This report tracks a search: we vary the pressure for ScInPI (P4mm) until its volume per atom reaches 28.096 Å³ within 0.400 Å³, calculating with rev-vdW-DF2 in VASP 6.6.1. At present the workflow accepts just the settings 0, 1.5, 3 and 4.5 GPa.

The first run, at 4.5 GPa, gives 22.851 Å³. The result so far is too low. Since pressure lowers the volume per atom, the search moves to 1.5 GPa, which gives 28.163 Å³. This is within the tolerance, so the search ends. By interpolation, the setting for exactly 28.096 Å³ is about 1.54 GPa.